For Pb2SeS (P4/mmm), we search for the biaxial strain in the (001) plane that gives a minimum direct gap of 0.50 eV, within 0.02 eV. Each run uses PBE in ABINIT. Only -2.4, -1.2, 0, +1.2 and +2.4 % are available as settings for the runs.

Our first run uses 0 % and returns 0.37 eV.

The result falls short, and a single run does not tell us which way to move. A run at −1.2 % gives 0.28 eV.

A straight line through the last two runs reaches the target at about +1.7 %. The nearest available setting is +1.2 %, which gives 0.45 eV.

The linear estimate from the last two runs points to about +1.9 %, so we run the nearest setting, +2.4 %, and get 0.51 eV.

This lies within the tolerance, so the search stops here after four runs.

For reference, the next table shows each run from this page in the order in which it was made.

```
strain (%),minimum direct gap (eV)
0,0.37
-1.2,0.28
1.2,0.45
2.4,0.51
```